At what strain along [0001] under uniaxial stress does Zn3CdTe4 (P3m1) have a minimum direct gap of 1.308 eV, within 0.005 eV? r2SCAN runs in VASP are used to find out. Structures come from an earlier relaxation with PBE. Runs are possible only at 0, +0.5, +1 and +1.5 %.

Run one: +1 %, giving 1.273 eV. Below target. A second run at +0.5 % is needed to see the direction, and it gives 1.306 eV. Here the search ends, since the result is within the tolerance.